Which share of Sb replaced by Bi gives Sb2S2O (single layer) a lattice parameter b of 10.3524 Å within 0.0070 Å? Runs with r2SCAN in VASP answer this. Only the settings 0, 25, 50, 75 and 100 % are available for runs.

At 0 % the value is 10.2265 Å. 50 % is tried next, as the first run, made at the outermost setting, came out too low and left settings on one side only. Result: 10.3143 Å.

The last two runs, joined by a straight line, put the target near 72 %. At 75 %, the closest setting available: 10.3515 Å. The search is complete after three runs, as this result lies within tolerance.